The task is to find, among 10 crystals of space group P4/mmm, one with a mean nearest-neighbour distance of 2.844 Å, to within 0.010 Å. Each candidate is calculated separately with EAM in LAMMPS.

Before the search begins, the mean atomic mass is already available for every candidate, as shown below.

\begin{tabular}{lr}
\hline
candidate & mean atomic mass (u) \\
\hline
FeMo & 75.9 \\
Au6PdPt & 185.4 \\
Fe2CoPt5 & 143.3 \\
CoNi6Pd & 64.7 \\
Fe2Co2NiPd & 65.8 \\
Fe2NiCu & 58.5 \\
AlPb & 117.1 \\
CoCu6Ag & 68.5 \\
CoCu5 & 62.8 \\
NiAu2Pd & 139.8 \\
\hline
\end{tabular}

For crystals of space group P4/mmm, previous results suggest a simple guide: where the mean atomic mass is higher, the mean nearest-neighbour distance is mostly larger as well. The candidates are picked with this in mind.

The search starts with Fe2Co2NiPd, which gives 2.465 Å. The value is too low. A higher mean atomic mass should help, so Fe2CoPt5 (143.3 u) is next. Its result is 2.642 Å. Since the result lies below the target, we turn to a crystal with a higher mean atomic mass. This is Au6PdPt, at 185.4 u, and it gives 2.844 Å. That is within the tolerance of the target, and this crystal is the one we wanted.